This search goes through 11 crystals of two elements to find one with a degree of spin polarisation near the Fermi level of 98.7 %, within 2.0 %. The degree of spin polarisation near the Fermi level is calculated with BEEF-vdW in VASP, one candidate at a time. Since the volume per atom of each candidate was calculated earlier, we can list it right away:

```
candidate           volume per atom (Å³)
CoNi (WC type)                     11.01
CoNi2 (CdI2 type)                  11.03
Ti3Co4 (I4/mmm)                    13.25
Ni2Pt (CdI2 type)                  13.03
VCo2 (Immm)                        11.47
VO2 (rutile)                       10.08
Ti3Cu4 (I4/mmm)                    14.24
FeCo (CsCl type)                   11.60
VO2 (P4_2/mnm)                     10.08
CoPt3 (Cu3Au type)                 14.92
TiCu3 (Cu3Au type)                 13.83
```

Here a trend helps: among crystals of two elements, a larger volume per atom mostly goes with a lower degree of spin polarisation near the Fermi level, according to earlier results. This guides which candidate to try next. As a first try, CoNi2 gives 75.7 %. This is too low, so a crystal with a smaller volume per atom is taken next: VO2 (rutile), with 10.08 Å³. It gives 99.5 %. This is the crystal we were looking for, so the search is finished.